Using PBEsol in VASP, we look for the strain along [001] under uniaxial stress that brings the volume per atom of TiO2 (Pbcn) to 10.14 Å³, allowing a tolerance of 0.01 Å³. Calculations are available only at the following settings: -0.8, 0, +0.8 and +1.6 %.

A first calculation at 0 % gives a value of 10.17 Å³. The current value is too high, and the physics offers a clear guide here: stretching a crystal usually gives it more volume. Following this, the search turns to -0.8 %, where the value is 10.14 Å³. That result is close enough to the target, so no further runs are needed. In total the search took two runs.